The question is which of 10 crystals that contain niobium has a density of 8.02 g/cm³, within 0.05 g/cm³. The density is calculated for one candidate at a time with PBE+D3(BJ) in GPAW. Below are the candidates together with their mean atomic mass, which is known already.

| candidate | structure | mean atomic mass (u) |
|---|---|---|
| NbReTe2Se2 | P3m1 | 115.38 |
| TaNb3Te8 | P3m1 | 123.37 |
| NbSbTe4 | Pmn2_1 | 120.84 |
| NbBi2SbCl2 | P3m1 | 117.25 |
| HfNbPtSe6 | P3m1 | 104.48 |
| NbW2MoSe8 | P-6m2 | 99.03 |
| TaNb3S8 | P3m1 | 59.68 |
| TaNb3Se8 | P3m1 | 90.95 |
| NbBiI | P3m1 | 142.93 |
| NbBiTe4 | Pmn2_1 | 135.38 |

Since earlier results for crystals that contain niobium show that a higher mean atomic mass mostly comes with a higher density, that relation is used to decide which candidate to try. NbBiI was calculated first and gives a density of 8.85 g/cm³. The result is too high, so a crystal whose mean atomic mass is lower comes next. That is TaNb3Te8 (123.37 u), which gives 8.22 g/cm³. The last two results, joined by a straight line, suggest a mean atomic mass of about 117.16 u. That makes NbBi2SbCl2 the next choice, with 117.25 u, and it returns 8.03 g/cm³. This crystal fits the requirement, so no further candidates need to be checked.